A maximum zone-centre phonon frequency without LO shift of 614 cm⁻¹, within 20 cm⁻¹, is wanted from one of 9 crystals of space group P-6m2. Calculations with r2SCAN in the unnamed plane-wave code test the candidates one after another.

We already have the mean atomic mass for all candidates. The table lists it.

| candidate | mean atomic mass (u) |
|---|---|
| Mo2AlC | 58 |
| TlAgTe | 147 |
| VWC2 | 65 |
| AlGaIn2Se6 | 80 |
| Nb2AsP | 73 |
| HfNb2WN4 | 76 |
| Al2InCuO4 | 37 |
| Cr3Ge2 | 60 |
| TiWSi2 | 72 |

A guide for crystals of space group P-6m2: when the mean atomic mass is higher, the maximum zone-centre phonon frequency without LO shift is mostly lower. Earlier results show this. First comes VWC2, with a result of 734 cm⁻¹. That is too high. So we take a crystal with a higher mean atomic mass: AlGaIn2Se6, at 80 u. It gives 356 cm⁻¹. The last two results, joined by a straight line, point to a mean atomic mass of about 70 u. Nearest among the remaining crystals is TiWSi2, with 72 u. Its result is 425 cm⁻¹. After three runs, no crystal reached the target of 614 cm⁻¹. The results and the search rule point to a mean atomic mass between 65 u and 72 u. None of the untried candidates falls there. The closest was VWC2, with 734 cm⁻¹.